**Matching a wanted minimum direct gap within a set of crystals of space group R3m**

Among 10 crystals of space group R3m, we look for one with a minimum direct gap of 5.032 eV, to within 0.100 eV. Each candidate is calculated in turn with PBE0, using the unnamed code. The geometry of each crystal comes from an earlier relaxation with PBE.

For every candidate we already have the mean atomic mass, and the table gives it.

| candidate | mean atomic mass (u) |
|---|---|
| InAlN2 | 42 |
| Ga5As2P3 | 59 |
| ZnAlTlO4 | 52 |
| AlInAs2 | 73 |
| In2CS | 68 |
| MgZn4S5 | 45 |
| MgAlInO4 | 33 |
| Zn2Cd2Te3Se | 102 |
| SiSn | 73 |
| Al2Ga3P5 | 42 |

In earlier results for crystals of space group R3m, the mean atomic mass and the minimum direct gap mostly move in opposite directions: a higher mean atomic mass tends to come with a smaller minimum direct gap. This informs which candidate we take. The search begins with MgZn4S5, whose minimum direct gap turns out to be 4.031 eV. That is too low, so we turn to a crystal with a lower mean atomic mass: MgAlInO4, whose mean atomic mass is 33 u. It gives 4.976 eV. The search is complete after two runs, since this crystal meets the requirement.